Searching crystals of three elements for a target effective electron mass

The goal is an effective electron mass of 0.355 mₑ, within 0.040 mₑ, found among 10 crystals of three elements. The effective electron mass of each candidate is calculated in turn with AM05 in SIESTA. From earlier calculations, we already know the minimum direct gap of every candidate. The table lists them.

```
candidate	structure	minimum direct gap (eV)
K4HgP2	R-3m	1.21
YAlN2	R-3m	2.01
Cd2SeS	P-4m2	0.94
TlPbI3	Cmcm	2.02
Zn4CdO5	I-4m2	0.50
Al4As3P	Pmm2	1.41
Ca3ZnO4	Cmmm	3.06
Si3SnO8	P3m1	2.90
ScBO3	R-3c	4.26
YAlN2	P4/mmm	0.42
```

Among crystals of three elements, a larger minimum direct gap has mostly gone with a larger effective electron mass in earlier results. That guides the choice here.

1. The first candidate is Zn4CdO5. Its effective electron mass comes out at 0.105 mₑ.
2. The result is too low. We move to K4HgP2, whose minimum direct gap is larger at 1.21 eV, and get 0.293 mₑ.
3. The linear estimate is a minimum direct gap of about 1.44 eV. Al4As3P, whose minimum direct gap is 1.41 eV, comes nearest and gives 0.304 mₑ.
4. That is too low, so next is a crystal with a larger minimum direct gap. This is YAlN2 (R-3m), at 2.01 eV, and it gives 0.302 mₑ.
5. The result for YAlN2 (R-3m) moved away from the target, against the rule of thumb. So the minimum direct gap is not all that counts. Since the result is too low, we turn to TlPbI3, which has a larger minimum direct gap (2.02 eV). It gives 0.329 mₑ.

This crystal meets the target, and we stop.